Which thickness of a hydrogen-capped film with (110) faces gives SiC (zinc blende) an ionisation energy of 5.288 eV, within 0.005 eV? We find out by calculation with r2SCAN in VASP. The geometries come from an earlier relaxation with PBE. Only the settings 6.2, 9.3, 12.4 and 15.5 Å are open to us.

We begin at 12.4 Å. The result is 5.265 eV. We are below the target. To learn the direction, a second run is needed. At 6.2 Å it gives 5.357 eV. Between 6.2 Å and 12.4 Å the value crosses the target. So we choose 9.3 Å next, which gives 5.288 eV. That result is close enough to the target of 5.288 eV. The search stops here.